# Progress on matching a set volume per atom among crystals of space group Pmm2 that contain gold

The question for this part of the work was which of 11 crystals of space group Pmm2 that contain gold reaches a volume per atom of 17.0 Å³, within 0.4 Å³. We answered it with PBEsol calculations in VASP, one candidate after another. We started from the known mean atomic mass of all candidates, given in the table below.

| candidate | mean atomic mass (u) |
|---|---|
| In3Ag3Au2 | 132.8 |
| In2Cu2Ag3Au | 109.7 |
| Fe2Ni2AuPt3 | 126.4 |
| In3Ni6CuAu2 | 96.2 |
| AuPd3 | 129.1 |
| CdAu2GeTe4 | 136.2 |
| In3Ag3AuSb | 123.3 |
| In2NiAu4Sn | 149.4 |
| ScAuSn2O6 | 57.5 |
| In3Au | 135.4 |
| Ni3Au3Sn2 | 125.6 |

Since earlier work on crystals of space group Pmm2 that contain gold found that a higher mean atomic mass usually accompanies a larger volume per atom, the candidates were chosen with this in mind.

We began with ScAuSn2O6 and obtained a volume per atom of 13.5 Å³. As that fell short of the target, In3Ni6CuAu2 followed, a crystal with a higher mean atomic mass (96.2 u), and it gave 15.7 Å³. Following a straight line through the previous two results, we looked for a mean atomic mass near 119.1 u. The best match left was In3Ag3AuSb, with 123.3 u, and it gave 21.1 Å³. The last two results, joined by a straight line, suggest a mean atomic mass of about 102.7 u. The nearest remaining candidate is In2Cu2Ag3Au (109.7 u), for which we found 16.9 Å³. This brought the search to an end after four runs: In2Cu2Ag3Au gives 16.9 Å³, as close to 17.0 Å³ as required.